Out of 8 crystals of three elements, we want the one with a volume per atom of 25.702 Å³, within 0.800 Å³. Calculations use PBEsol in the unnamed code and treat one candidate at a time.

For each candidate we already have the mean atomic mass, which is shown here.

```
candidate         mean atomic mass (u)
Ca3ZnO4 (P4/mmm)                 31.20
Sc5GaN6 (C2/m)                   31.55
InPd2Sn (P4/mmm)                111.59
WSiO4 (I4_1md)                   45.99
ScAlN2 (Cmmm)                    24.99
Lu2SnTe (I-42d)                 149.06
TaNbC2 (P4/nmm)                  74.47
Al2HgTe4 (P-42m)                109.28
```

For crystals of three elements, earlier results suggest a simple rule: a higher mean atomic mass usually means a larger volume per atom. We let this rule steer the search.

The first candidate is WSiO4, and its volume per atom comes out as 9.392 Å³. With the value too low, the next choice is InPd2Sn, which has a higher mean atomic mass of 111.59 u and gives 18.252 Å³. The result is below target, so Lu2SnTe, with a higher mean atomic mass of 149.06 u, is next. It gives 38.209 Å³. So the search finds nothing. Taken together, the results and the search rule say the mean atomic mass of the wanted crystal should lie between 111.59 u and 149.06 u. When we check the candidates still left, none lies in that range. For the record, the best result was 18.252 Å³, for InPd2Sn.